We want to find the biaxial strain in the (001) plane at which the density of HfGa2Ag (P4/mmm) reaches 10.35 g/cm³, within 0.03 g/cm³. To answer this, we run r2SCAN calculations in VASP. For this question, results are available only for -3, -1.5, 0, +1.5 and +3 %.

A first run at +3 % gives a value of 10.05 g/cm³.

We know that stretching a crystal usually lowers its density. With the current value too low, this points to 0 % as the next setting, and the run there gives 10.34 g/cm³. This is within the tolerance, so the search ends here.